The question is which thickness of a film with (110) faces gives InAgSe2 (I-42d) a minimum direct gap of 1.053 eV, within a tolerance of 0.030 eV. Each step is a calculation with PBEsol, carried out in VASP 6.6.1. Because runs can only be performed at 6.4, 8.6, 10.7 and 12.9 Å, the question comes down to choosing among these settings.

To begin with, a run at 6.4 Å gives 1.350 eV.

The search began at the edge of the range, where the result turned out too high. That narrowed the options to settings on one side only, and the following run, with 8.6 Å, gives 1.060 eV.

That is within the tolerance, so the search ends there, after two runs.